The study seeks the biaxial strain in the (110) plane at which PrNi2B2C (I4/mmm) has a volume per atom of 11.17 Å³, within 0.02 Å³. We run PBEsol in VASP to find it. Runs are available at -1.2, 0, +1.2 and +2.4 % and at no other setting.

The search begins at 0 %, which gives 10.82 Å³. With the value too low, the study turns to the side that the physics favours, because stretching a crystal usually gives it more volume. It runs +1.2 % and obtains 11.00 Å³.

The linear estimate from the last two runs points to about +2.3 %, so we run at +2.4 %, the closest available setting. It yields 11.16 Å³. This falls inside the tolerance, and no further run is needed.